This section determines, by PBEsol calculations in VASP, the biaxial strain in the (10-10) plane for which the volume per atom of GaIn2AsP2 (P3m1) is 25.143 Å³, within 0.050 Å³. The setting can take only the values 0, +1, +2 and +3 %, and no others are available for calculation.

A first calculation at 0 % gives a value of 24.529 Å³.

At this stage the result was too low. It is known that stretching a crystal usually gives it more volume. Accordingly, the search moved to +2 %, where the calculated value was 25.149 Å³. This result lies within the tolerance, and the search ended.